The volume per atom of Al4Ga4SbAs7 (Pm) should come to 23.13 Å³, within 0.02 Å³. The strain along [001] under uniaxial stress that achieves this is sought with GFN1-xTB in tblite 0.8.0. At -3, -2, -1 and 0 % a run is possible, and at no other setting.

Starting at 0 % yields 23.44 Å³. The value so far is too high. Since stretching a crystal usually gives it more volume, the next setting is -2 %. It gives 23.20 Å³. By a linear estimate, the target lies near -2.6 %. The next run uses the nearest setting, -3 %, and returns 23.09 Å³. The search ends without a match. Between the neighbouring settings -3 % and -2 % the target of 23.13 Å³ is crossed, yet both results miss the tolerance. -3 % comes closest, at 23.09 Å³. Linear interpolation puts the target near -2.6 %.